For TiNbVN3 (P3m1), the biaxial strain in the (11-20) plane is sought at which the in-plane stress equals 10.0 GPa to within 1.0 GPa. The calculations use PBE in Quantum ESPRESSO. Runs can be carried out at the following settings only: -1.6, -0.8, +0.8 and +1.6 %.

A first run is made at -0.8 %. It gives -5.6 GPa. As more stretching needs more tensile stress, and the present result is too low, the setting +0.8 % lies on the appropriate side. Its run gives 5.4 GPa. By a linear estimate from the last two runs, the target lies near +1.47 %. The closest available setting, +1.6 %, gives 10.6 GPa. This value meets the tolerance, and no further runs are needed.

All runs described above are listed below in the order in which they were made.

| strain (%) | in-plane stress (GPa) |
|---|---|
| -0.8 | -5.6 |
| 0.8 | 5.4 |
| 1.6 | 10.6 |